## Finding the biaxial strain in the (001) plane that gives BiSbTe3 (P2_1/m) the wanted mean nearest-neighbour distance

For BiSbTe3 (P2_1/m), I'm looking for the biaxial strain in the (001) plane that gives a mean nearest-neighbour distance of 3.023 Å ± 0.001 Å, using PBE+D3(BJ) in VASP 6.6.1. For this check, the available settings are -1, -0.5, 0, +0.5 and +1 %, so the answer has to come from one of those.

Starting at 0 % gives 3.027 Å. Stretching a crystal usually moves its atoms apart. Given that the value is too high, −1 % is the sensible next setting, and it gives 3.019 Å. Drawing a straight line through the last two results puts the target near −0.50 %. I ran the nearest setting, −0.5 %, and got 3.023 Å. That meets the target of 3.023 Å within the tolerance. The search is finished.